Among 11 crystals of space group P4/mmm that contain aluminium, we want one whose maximum zone-centre phonon frequency without LO shift is 323 cm⁻¹, within 4 cm⁻¹. The maximum zone-centre phonon frequency without LO shift is calculated for each candidate in turn, with PBE in CP2K 2026.2.

Earlier calculations give the following volume per atom for each candidate.

| candidate | volume per atom (Å³) |
|---|---|
| Al2PtRh | 14.2 |
| Al3Cu | 15.1 |
| AlGaBi2 | 26.2 |
| Al2NiRh | 12.9 |
| TiTaAl2 | 16.4 |
| Al2RhIr | 13.6 |
| NbAl | 16.8 |
| Li2AlPb | 19.7 |
| VAl | 14.2 |
| TaAl | 16.7 |
| TaAl6W | 15.6 |

Among crystals of space group P4/mmm that contain aluminium, those with a larger volume per atom mostly have a lower maximum zone-centre phonon frequency without LO shift, judging by earlier results. That shapes which candidate we try.

Our first run is on Al2RhIr, which gives 331 cm⁻¹. Too high. Next is VAl, whose volume per atom is larger at 14.2 Å³, and it gives 324 cm⁻¹. The search is done, since this crystal is the match. Total: two runs.